Setting the change in volume per atom of Zr3Al (Cu3Au type) by adjusting the pressure

The aim is to find the pressure giving Zr3Al (Cu3Au type) a change in volume per atom of -6.095 %, accurate to 0.300 %. Each run is an r2SCAN calculation in the unnamed plane-wave code. Only the settings 2, 4, 6 and 8 GPa are available for runs.

A first calculation at 2 GPa yields -1.862 %.

With the first run at the end of the available range and its result too high, the search can only move one way. Next is 4 GPa, which gives -3.565 %.

The result moved towards the target without reaching it, so 6 GPa, further along, is next. It yields -5.149 %.

A linear estimate from the last two runs gives about 7.2 GPa. The nearest setting we can use is 8 GPa, and it yields -6.626 %.

None of the available settings is within the tolerance. The target, -6.095 %, falls between the results for 6 GPa and 8 GPa, and these two are neighbours. Of the two, 8 GPa is closer, with -6.626 %. Drawing a straight line between the two results gives about 7.3 GPa for the target.